The linear thermal expansion coefficient at 300 K of crystals of space group Pm-3m and the search for a set value

The search covers 13 crystals of space group Pm-3m. Target: a linear thermal expansion coefficient at 300 K of 35.3 ×10⁻⁶/K, within 1.0 ×10⁻⁶/K. Each run is one PET-OMAD-S calculation in UPET for one candidate.

Earlier calculations give the bulk modulus of each candidate:

| candidate | bulk modulus (GPa) |
|---|---|
| Sr3SnO | 48 |
| Sc4BiSb3 | 67 |
| TiTa3C4 | 290 |
| Ni3PtSi8 | 150 |
| CsRb3F4 | 27 |
| ZrNb3C4 | 261 |
| Sr3CaTe4 | 35 |
| ZrHf3C4 | 223 |
| Y3InC | 79 |
| Ni3IrSi8 | 161 |
| Sr3CaS4 | 53 |
| RbK3Cl4 | 18 |
| Sr3CaSe4 | 49 |

We use a trend from earlier results. In crystals of space group Pm-3m, the linear thermal expansion coefficient at 300 K is mostly smaller when the bulk modulus is higher.

1. The search begins with TiTa3C4, which gives 6.2 ×10⁻⁶/K.
2. The result is below the target. Next: a crystal with a lower bulk modulus, namely Sr3CaTe4 (35 GPa). Result: 21.0 ×10⁻⁶/K.
3. This is too low. So the next crystal should have a lower bulk modulus. We take RbK3Cl4, with bulk modulus 18 GPa. It gives 40.3 ×10⁻⁶/K.
4. A straight line through the last two results reaches the target at a bulk modulus near 22 GPa. The closest candidate still left is CsRb3F4 (27 GPa), which gives 34.9 ×10⁻⁶/K.

So the search ends with this crystal, close enough to 35.3 ×10⁻⁶/K.